## Determination of the pressure required for a target band gap in MoTe2O9 (P-3m1)

Calculations at the PBEsol level with VASP 6.6.1 were used to find the pressure for which the band gap of MoTe2O9 (P-3m1) equals 0.799 eV to within 0.030 eV. The search is limited to the values 0, 3, 6 and 9 GPa, at which calculations can be performed.

A first run at 3 GPa gave 0.510 eV. As the result fell short of the target and one run does not indicate the direction, a second calculation was performed at 6 GPa, yielding 0.689 eV. Linear estimation from the last two runs gives approximately 7.8 GPa. The calculation was therefore performed at 9 GPa, the nearest setting available, and gave 0.859 eV. The search ends without a suitable setting. The target of 0.799 eV lies between the results for the neighbouring settings 6 GPa and 9 GPa, but neither of them is within the tolerance. The closest result, 0.859 eV, is obtained with 9 GPa. Linear interpolation between the two results places the target at approximately 7.9 GPa.